At which share of Ba replaced by Sr does the lattice parameter c of Ba2H3Se6N (P-62m) reach 4.36 Å, within 0.01 Å? We answer this with PET-MAD-S 1.6+D3(BJ) calculations in UPET 0.3.1. You can only run the calculation at the following settings: 0, 25, 50, 75 and 100 %.

We start at 100 % and get 4.22 Å. With 75 %, the next run gives 4.28 Å. This is the only direction left, because the first run used the last setting at one end of the range and its value was too low. The linear estimate from the last two runs is about 42 %. Of the available settings, 50 % is nearest. It gives 4.36 Å. This is within the tolerance, so the search ends here.